Finding the share of As replaced by P at which AlInBiAs (R3m) reaches a target lattice parameter c

The aim is the share of As replaced by P at which AlInBiAs (R3m) has a lattice parameter c of 7.56 Å, to within 0.01 Å. Calculations use PBE in GPAW 26.7.0. Only the settings 0, 33.3, 66.7 and 100 % are available for calculation, and no values in between can be run.

The search begins at 33.3 %, with a result of 7.64 Å. The value is too high. One run gives no direction, so the next run is at 100 %, giving 7.55 Å. This is within the tolerance. The search is complete after two runs.